### Target volume per atom of NiPtSi (half-Heusler) and the pressure that yields it

This section determines the pressure that gives NiPtSi (half-Heusler) a volume per atom of 13.600 Å³, within 0.070 Å³, from revPBE calculations in GPAW 26.7.0. The available settings are limited to 0, 5, 10, 15 and 20 GPa.

Our starting point is 0 GPa, with a result of 14.986 Å³. The current value is too high. Since pressure lowers the volume per atom, the next run uses 10 GPa and gives 14.206 Å³.

From a straight line through the two most recent runs, the target lies at roughly 17.8 GPa. At 20 GPa, the closest available setting, we find 13.611 Å³. This satisfies the tolerance, and the search concludes.

We summarize all of these runs in the table below, listed in the order in which they ran.

```
pressure (GPa)  volume per atom (Å³)
0                             14.986
10                            14.206
20                            13.611
```